### Which of the crystals of space group Pnma has the density we want

Here's the question. We have 13 crystals of space group Pnma. Which one has a density of 5.1 g/cm³, within 0.4 g/cm³? We calculate the density with MACE-MPA-0 in MACE, one candidate at a time.

For each candidate we already know the mean atomic mass. Here it is:

```
candidate  mean atomic mass (u)
MgSiO3                     20.1
TaFeP                      89.3
Sr2Si                      67.8
PbZrO3                     69.3
Ca3GeS                     45.0
NbIrSi                    104.4
Li2HClO                    13.3
PdSi                       67.3
TiGe                       60.2
LaScO3                     46.4
BaGaBO4                    40.3
Cs2Te                     131.1
Ni2Ge                      63.3
```

We look at earlier results for crystals of space group Pnma. Those with a higher mean atomic mass mostly show a higher density. So we choose with that in mind.

For MgSiO3, the density is 3.9 g/cm³. That's our starting point. Too low. So next we want a higher mean atomic mass. That's BaGaBO4, at 40.3 u. It gives 5.1 g/cm³. That is close enough to 5.1 g/cm³. We are done after two runs.